**A search of crystals of space group R3m that contain sulfur for a specified volume per atom**

We sought, among 16 crystals of space group R3m that contain sulfur, a crystal with a volume per atom of 28.8 Å³ to within 0.4 Å³. Candidates were calculated one after another with vdW-DF-C09 using SIESTA. The known values of the mean atomic mass for the candidates are given in the following table.

\begin{tabular}{lr}
\hline
candidate & mean atomic mass (u) \\
\hline
LiSbSO & 44.19 \\
Ge2Sb2Te4S & 103.47 \\
Sc2Ge2Te4S & 86.40 \\
Zn5SeS4 & 53.41 \\
FeSnS3 & 54.15 \\
InSb3S6 & 67.25 \\
WS2 & 82.65 \\
WSeS & 98.29 \\
GeS & 52.34 \\
Cu5SeS4 & 52.49 \\
MgSnS3 & 47.84 \\
Cd5SeS4 & 76.93 \\
Zn2SeS & 60.45 \\
ScGeSbS4 & 52.51 \\
NbTeS & 84.19 \\
In2Ge2Te4S & 101.93 \\
\hline
\end{tabular}

Earlier results establish a tendency within crystals of space group R3m that contain sulfur: those with a higher mean atomic mass mostly have a larger volume per atom. The candidates were chosen with this in mind.

The search started with In2Ge2Te4S, whose volume per atom comes out as 28.0 Å³.

As the result falls short of the target, we turned to a crystal with a higher mean atomic mass, namely Ge2Sb2Te4S (103.47 u), which yields 29.0 Å³.

With the tolerance met, this crystal is identified as the one sought.